# Dependence of the density of FeN (zinc blende) on biaxial strain in the (001) plane

The biaxial strain in the (001) plane is sought at which FeN (zinc blende) has a density of 6.37 g/cm³, with a tolerance of 0.01 g/cm³. Calculations with PET-MAD-S 1.6 in UPET decide the question. The set of permitted settings is restricted to -2.4, -1.2, 0, +1.2 and +2.4 %.

The first run, at 0 %, gives 6.31 g/cm³.

The setting −1.2 % is chosen next, since the value so far is too low and stretching a crystal usually lowers its density. The calculation at −1.2 % gives 6.37 g/cm³.

The deviation from 6.37 g/cm³ is within the tolerance. The search is complete after two runs.